The target is a density of 4.262 g/cm³ for TiO2 (Pbcn), to within 0.010 g/cm³. Runs with PET-OMat-S in UPET 0.3.1 at different values of the biaxial strain in the (010) plane are used to locate it. The available settings for this search are -2.4, -1.2, 0, +1.2 and +2.4 %, so the answer has to be taken from these alone.

Starting at 0 %, we obtain 4.204 g/cm³. Because stretching a crystal usually lowers its density, a result that is too low tells us which side of the range to try next. We therefore choose -2.4 % and obtain 4.306 g/cm³. From a straight line through the latest two values, the target falls at roughly -1.4 %. Running the nearest setting, -1.2 %, gives 4.256 g/cm³. This is within the tolerance of the target, so the search ends here.